## Which biaxial strain in the (001) plane gives KHf2BiO6 (Amm2) the wanted density

To find the biaxial strain in the (001) plane at which the density of KHf2BiO6 (Amm2) is 7.932 g/cm³, within 0.020 g/cm³, I ran a series of calculations with PET-OMAD-S in UPET 0.3.1. I should add that I can only run the calculations at 0, +1.5, +3 and +4.5 % and at nothing in between.

I started at 0 % and got 8.345 g/cm³. The value so far was too high, and since stretching a crystal usually lowers its density, the next setting had to lie on the side that corrects this. I chose +1.5 %, which gave 8.205 g/cm³. A linear estimate from the last two runs gives roughly +4.4 %, and since +4.5 % is the nearest available setting, I ran that and obtained 7.934 g/cm³. Since this lies within the tolerance, the search was complete after three runs.